### Which of the crystals of space group P2_13 that contain silicon has the wanted density

The question is which of 10 crystals of space group P2_13 that contain silicon has a density of 12.32 g/cm³, within 0.30 g/cm³. The density is calculated with SevenNet-0 in SevenNet, one candidate at a time. The candidates and their known mean atomic masses are as follows.

| candidate | mean atomic mass (u) |
|---|---|
| FeSi | 41.97 |
| MnSi | 41.51 |
| RuSi | 64.58 |
| MoSi | 62.02 |
| CrSi | 40.04 |
| OsSi | 109.16 |
| IrSi | 110.15 |
| NiSi | 43.39 |
| PdSi | 67.25 |
| CoSi | 43.51 |

In earlier results for crystals of space group P2_13 that contain silicon, the density was mostly higher where the mean atomic mass was higher. I took this as the guide for the search. PdSi comes first. The calculation gives 7.74 g/cm³. Below the target. IrSi has a higher mean atomic mass, 110.15 u, and gives 13.36 g/cm³. A straight line through the last two results puts the target at a mean atomic mass of about 102.21 u. Of those left, OsSi comes nearest (109.16 u), and it gives 13.16 g/cm³. After three runs, I have stopped the search with nothing found. The results and the search rule put the mean atomic mass of the wanted crystal between 67.25 u and 109.16 u, with 12.32 g/cm³ as the aim, but no candidate left untried lies in that interval. The closest was OsSi, with 13.16 g/cm³.